This section reports on a search for the biaxial strain in the (001) plane at which Ta3Al5 (Pmmm) attains a density of 8.767 g/cm³, with a tolerance of 0.020 g/cm³. All runs use PET-OMat-S in UPET 0.3.1. It should be noted that results can be obtained only at -2, -1, 0, +1 and +2 %.

The initial run was made at -1 % and produced 8.675 g/cm³. The value obtained so far is too low. Since stretching a crystal usually lowers its density, the next run was made at -2 %, which gives 8.770 g/cm³. The tolerance is met, and the search is accordingly closed.